We determine the biaxial strain in the (010) plane for which the mean nearest-neighbour distance of AlIn2SbAs2 (Imm2) comes to 2.6177 Å, within 0.0030 Å, by a sequence of calculations with PET-OMat-S in UPET 0.3.1. At settings other than -2.4, -1.2, 0, +1.2 and +2.4 %, no runs could be done.

The calculation at +2.4 % serves as a starting point and gives 2.6654 Å. It is known that stretching a crystal usually moves its atoms apart. With the current value too high, the search therefore moves to 0 %, where the result is 2.6353 Å. A straight line through the last two runs reaches the target at about -1.4 %. The nearest available setting is -1.2 %, which gives 2.6185 Å. The result therefore agrees with the target of 2.6177 Å within the tolerance, and no further run is needed.